We look for a crystal with a maximum zone-centre phonon frequency without LO shift of 319.7 cm⁻¹, give or take 6.0 cm⁻¹, among 10 crystals that contain antimony. Each candidate is calculated in turn with LDA in CP2K.

The candidates and their mean nearest-neighbour distance, as known from earlier calculations, are these:

| candidate | structure | mean nearest-neighbour distance (Å) |
|---|---|---|
| AlIn2Sb2As | P3m1 | 2.6152 |
| Ga4SbAsP2 | P-42m | 2.4085 |
| ZrSb | rock salt | 2.8695 |
| Sb2Te2S | R3m | 2.8949 |
| BiSbTeSe2 | P2/m | 2.8852 |
| AlSb | Cmcm | 2.7551 |
| InBSb2 | P3m1 | 2.4104 |
| GeSb2Te3S | R3m | 2.8651 |
| HgSb3 | Cu3Au type | 3.3142 |
| GaAlSb2 | R3m | 2.6294 |

In crystals that contain antimony, as earlier results show, the maximum zone-centre phonon frequency without LO shift mostly decreases as the mean nearest-neighbour distance becomes larger. This served as our guide in the search.

Our first candidate, BiSbTeSe2, gives a maximum zone-centre phonon frequency without LO shift of 180.5 cm⁻¹. To bring the value up, we take AlIn2Sb2As, which has a smaller mean nearest-neighbour distance (2.6152 Å). This gives 319.1 cm⁻¹. The search stops at AlIn2Sb2As, whose result of 319.1 cm⁻¹ meets the target. It took two runs in all.